Among 14 crystals that contain cobalt, we look for one with a density within 0.30 g/cm³ of 8.92 g/cm³. Calculations with PBE in the unnamed plane-wave code are run for one candidate at a time. The following table gives the known mean atomic mass for each candidate.

| candidate | structure | mean atomic mass (u) |
|---|---|---|
| Co3HgC | Pm-3m | 77.88 |
| Y2Ga8Co | P4/mmm | 72.23 |
| YCoO3 | P4mm | 39.17 |
| CoCu6Pt | P4/mmm | 79.41 |
| Fe3Co4Pt5 | Pmmm | 114.89 |
| TaNbAl4Co6 | Pmm2 | 61.28 |
| Ti4Co4Sb3As | P-43m | 72.28 |
| Zn2Co6BN | P4/mmm | 50.92 |
| Co4NiCu3 | P2 | 60.63 |
| Al2FeCo | Heusler | 42.19 |
| ZnCoPdPt | Pmm2 | 106.45 |
| Co3Ni2Pd2 | I4mm | 72.43 |
| TiCoO3 | R-3 | 30.96 |
| NbCo2Ni | Pmm2 | 67.37 |

In crystals that contain cobalt, as earlier results show, the density is mostly higher where the mean atomic mass is higher. This points to which candidate to take.

1. The first candidate is YCoO3, with a density of 5.87 g/cm³.
2. To bring the value up, we pick a crystal whose mean atomic mass is higher: NbCo2Ni, at 67.37 u. The result is 8.92 g/cm³.

This is the crystal we were looking for, so the search ends here.